For TiCoSi (P-62m), we look for the strain along [0001] under uniaxial stress that brings the transverse strain to 0.25 %, within 0.05 %. The runs are done with PBEsol in GPAW. Runs can only be done at -1.5, -0.75, +0.75 and +1.5 %. Nothing in between is available.

A first run at +1.5 % gives a value of -0.47 %. The value so far is too low. Since a crystal that is stretched in one direction usually shrinks across it, the next run moves to -0.75 %, which gives 0.25 %. This lies within the tolerance, and the search ends.